# Finding the strain along [001] under uniaxial stress that gives BN (zinc blende) a wanted minimum direct gap

Question: at what strain along [001] under uniaxial stress is the minimum direct gap of BN (zinc blende) equal to 8.588 eV, within 0.020 eV? Method: PBEsol calculations with Quantum ESPRESSO. Only the settings 0, +1.2, +2.4 and +3.6 % are available for runs.

Start with 0 %: the result is 8.800 eV.

The first result, taken at an end of the range, was too high. That leaves settings on one side only, so we go on with +2.4 %, which yields 8.575 eV.

The result is within the tolerance, so no more runs are needed. The search took two runs.

Between the runs, exactly 8.588 eV would lie at about +2.26 %, by interpolation.